You wanted to know what biaxial strain in the (11-20) plane brings the mean nearest-neighbour distance of CuAg (P3m1) to 2.573 Å, give or take 0.002 Å. I ran EAM calculations in LAMMPS to find out. The set-up only allows runs at -2.25, -1.5, -0.75 and 0 %, so I can't check any intermediate values.

A first calculation at -0.75 % came out at 2.596 Å. So far the value had come out too high. As stretching a crystal usually moves its atoms apart, the sensible next step was -1.5 %, and that run gave 2.584 Å.

Drawing a straight line through the last two results gives about -2.19 % for the target. The closest setting I could use was -2.25 %, and there the result was 2.573 Å. That falls within the tolerance, so no further runs were needed.